Biaxial strain in the (001) plane and the band gap of CaCl2 (fluorite)

The runs below seek the biaxial strain in the (001) plane at which CaCl2 (fluorite) has a band gap of 4.79 eV, within 0.01 eV. All of them were carried out with AM05 in VASP. Because runs are possible only at 0, +1, +2 and +3 %, any setting outside this list lies beyond what the data set can address.

A first calculation at 0 % returns 4.84 eV.

The search began at one end of the settings, where the result turned out too high. Only one direction was left open after that, and the following run, at +2 %, gave 4.73 eV.

According to a linear estimate based on the last two runs, the target is reached at about +0.9 %. The nearest available setting is +1 %, where the result is 4.78 eV.

With this the search was complete, since the result is within the tolerance.